At which pressure does the density of Nb2AlC (P6_3/mmc) come to 6.467 g/cm³? We accept results within 0.020 g/cm³. The calculations use PBE in the unnamed plane-wave code. The runs are limited to 0, 3, 6 and 12 GPa.

We begin with a run at 0 GPa. It gives 6.365 g/cm³.
It is known that pressure raises the density. The current value is too low, so the next setting was 6 GPa. This run gave 6.572 g/cm³.
A straight line through the last two runs reaches the target at about 3.0 GPa. The nearest setting we can use is 3 GPa. It gives 6.471 g/cm³.
This is within the tolerance of the target, so the search ends.

The next table shows every run in the order it was done.

```
pressure (GPa)  density (g/cm³)
0                         6.365
6                         6.572
3                         6.471
```